### How to screen crystals of space group Pm for a target density

This search goes through 13 crystals of space group Pm to find one with a density of 8.8 g/cm³, within 0.3 g/cm³. The density is calculated with PET-OMat-S in UPET 0.3.1, one candidate at a time.

We already know the mean atomic mass of all candidates. It is listed below.

```
candidate      mean atomic mass (u)
Al2InBN4                       29.5
Ni5Pt3Si7Ge                    71.7
Ta3AgW4                       173.3
Cu3Ag7Pd2Sn4                  102.1
Zr2Hf2Nb2C3N3                  66.9
Pt2Ir2SiGe3                   127.6
Al4Ga3BN8                      27.5
VCoPt2Si4                      76.5
GeSnBiSb3Te8                  127.6
VSnN2F2                        39.3
Cd10Te3Se5S2                   98.3
Ni3Ag3Mo2                      86.4
CoPd4PtGe3                     99.7
```

What do earlier results for crystals of space group Pm tell us? Mostly, a higher mean atomic mass goes together with a higher density, and we will let this guide the choice. Starting with Al2InBN4, the calculation yields 4.6 g/cm³. Because the result is too low, we choose VCoPt2Si4, whose mean atomic mass of 76.5 u is higher. Its result is 9.0 g/cm³. This crystal matches the target, which ends the search after two runs.